The search described below seeks the biaxial strain in the (001) plane at which FeHSe2 (Pnnm) has a volume per atom of 14.51 Å³, within 0.04 Å³, with every run done with PBE in Quantum ESPRESSO. Runs are available at -2, -1, 0, +1 and +2 % and at no other settings, which means the setting in question can only be one of these.

The first run, at 0 %, gives 14.30 Å³. It is known that stretching a crystal usually gives it more volume. With the current value too low, this pointed the search toward +2 %, and the run there gave 14.70 Å³.

Drawing a straight line through the two most recent points puts the target at roughly +1.0 %, and the run at +1 %, the nearest available setting, yields 14.51 Å³. The result is within the tolerance of the target, which concludes the search.